12 crystals that contain lanthanum are candidates. Goal: formation energy -1.9862 eV/atom within 0.1000 eV/atom. The formation energy of each is computed in turn with MACE-MPA-0 in MACE 0.3.16.

For each candidate, the volume per atom is already available from earlier calculations. Values are listed below.

```
candidate           volume per atom (Å³)
La2ScInO6 (P2_1/c)                13.962
LaYCu2Te2O2 (P4mm)                19.748
LaYO3 (P2_1/m)                    15.229
La2YSc3O9 (P3m1)                  13.393
LaSc2InO6 (R3)                    14.588
La5YO9 (R3)                       16.091
NaLiLa2Ti4O12 (P1)                11.834
LaGa2Pd (Cmmm)                    21.704
La2CoNiS6 (R-3)                   18.758
LaAl7Au3 (R-3c)                   18.779
LaLuGa2O6 (P4/mmm)                11.475
LaVGe3 (P6_3/mmc)                 19.232
```

The choice relies on earlier results for crystals that contain lanthanum: where the volume per atom is larger, the formation energy is mostly higher. The first candidate is NaLiLa2Ti4O12, with a formation energy of -3.1991 eV/atom. The value is too low. LaYO3, with a larger volume per atom of 15.229 Å³, comes next and gives -3.6096 eV/atom. Against the rule of thumb, LaYO3 lies further from the target. So volume per atom does not decide alone. The search goes on. To raise the result, a candidate with a larger volume per atom was selected, namely LaYCu2Te2O2 (19.748 Å³). It gave -1.9173 eV/atom. With a target of -1.9862 eV/atom, this crystal meets the criterion, and no further crystals are needed.